### Bi2P2Te3 (C2/m): finding the share of Te replaced by S for a given mean nearest-neighbour distance

Question: at which share of Te replaced by S does the mean nearest-neighbour distance of Bi2P2Te3 (C2/m) reach 2.8734 Å, within 0.0200 Å? Calculations with PBEsol in VASP 6.6.1 answer it. Runs can be made only at 0, 33.3, 50 and 83.3 %. Settings in between cannot be run.

At 33.3 %, the first run gives 2.6686 Å. The result is below the target. To find the direction, a second run is made at 0 %. Result: 2.8763 Å. The result is close enough to the target 2.8734 Å. No further run is needed. The runs, interpolated, place exactly 2.8734 Å near 0.5 %.